The aim is to find, among 15 crystals of three elements, a crystal whose shear modulus is 32.1 GPa to within 4.0 GPa. The shear modulus was computed with r2SCAN in the unnamed code, one candidate at a time. For each candidate, the volume per atom is already known from earlier calculations, as listed below.

| candidate | volume per atom (Å³) |
|---|---|
| NbCu2Ir (P4/mmm) | 14.0 |
| Cu2BrCl (P-4m2) | 20.9 |
| In4P3N (P-43m) | 22.9 |
| CsClO3 (R3m) | 19.6 |
| Zn3Sb2P4 (P-43m) | 23.6 |
| NbAl2Ir (P4/mmm) | 15.2 |
| ZrMoN (P3m1) | 14.1 |
| In2CdSe4 (I-4) | 29.4 |
| TlAgTe (Pnma) | 28.5 |
| In2ICl (P4/mmm) | 38.3 |
| Nb4C3N (Pm-3m) | 11.1 |
| GaBP2 (P-4m2) | 15.7 |
| TiGeO3 (cubic perovskite) | 11.4 |
| Ti3Ta3Al2 (R32) | 16.9 |
| Y2AlIn5 (I4/mmm) | 23.7 |

Among crystals of three elements, a larger volume per atom mostly goes with a lower shear modulus, according to earlier results. This guides which candidate to try next.

Starting with TlAgTe, we obtain a shear modulus of 11.6 GPa.

Since the result is too low, we moved to a smaller volume per atom and calculated Y2AlIn5 (23.7 Å³), obtaining 30.5 GPa.

With this result, the crystal is identified after two runs.